At which pressure does the volume per atom of Ga2BP3 (Imm2) come to 17.082 Å³, within 0.100 Å³? We determine this with r2SCAN in VASP 6.6.1. The available settings are 0, 5, 10 and 20 GPa, and no others.

We start at 5 GPa and obtain 16.320 Å³. The value so far is too low. Since pressure lowers the volume per atom, the next run moves to 0 GPa, which gives 17.038 Å³. With this value inside the tolerance, no further run is needed.